# Finding the biaxial strain in the (0001) plane at which Zn8Se3S5 (P3m1) reaches a target density

Calculations with PBEsol in VASP are used to find the biaxial strain in the (0001) plane at which the density of Zn8Se3S5 (P3m1) equals 4.492 g/cm³ to within 0.009 g/cm³. Within this work, runs are possible at 0, +1, +2 and +3 % and at no other settings.

Starting at +1 %, the calculation gives 4.620 g/cm³.

It is known that stretching a crystal usually lowers its density. With the present value too high, the next run therefore uses +2 %, which yields 4.558 g/cm³.

A straight line through the last two runs reaches the target at about +3.1 %. The nearest available setting is +3 %, and it gives 4.497 g/cm³.

Here the tolerance is met, and the search stops after three runs in total.